Runs with PBE in GPAW 26.7.0 determine the strain along [001] under uniaxial stress at which HfCrFe2 (P4/mmm) has a volume per atom of 13.187 Å³, within 0.007 Å³. Only the settings -3.6, -2.4, -1.2 and 0 % are available for this search.

The first run, at -1.2 %, gives 13.236 Å³. So far the result is too high, and stretching a crystal usually gives it more volume. The next run therefore uses -2.4 % and yields 13.191 Å³. This lies within the tolerance, so the search stops here.